Selecting from crystals that contain barium by cohesive energy

Which of 9 crystals that contain barium has a cohesive energy of 4.09 eV/atom, within 0.06 eV/atom? We calculate the cohesive energy one candidate at a time with RPA@HF in VASP. All structures were relaxed with r2SCAN before these calculations. The candidates and their known mean atomic masses:

| candidate | structure | mean atomic mass (u) |
|---|---|---|
| BaCaO4 | Cmmm | 40 |
| BaSb | P-6m2 | 130 |
| BaC2 | C2/m | 54 |
| BaSrO4 | Cmmm | 48 |
| BaAs | P-6m2 | 106 |
| BaO2 | I4/mmm | 56 |
| BaBiAsO6 | P312 | 57 |
| BaP | P-6m2 | 84 |
| BaO | NiAs type | 77 |

Earlier results on crystals that contain barium guide the search. In that group, crystals whose mean atomic mass is higher mostly have a lower cohesive energy.

First we compute BaSb and find a cohesive energy of 3.19 eV/atom.

That is too low, so we take a crystal with a lower mean atomic mass: BaP, with 84 u. It gives 3.48 eV/atom.

Since the value is too low, we choose BaBiAsO6, with a lower mean atomic mass of 57 u, and obtain 3.78 eV/atom.

The value lies below the target, so the next candidate has a lower mean atomic mass: BaSrO4 at 48 u, giving 4.05 eV/atom.

That matches the target 4.09 eV/atom within the tolerance, and the search stops at this crystal after four runs.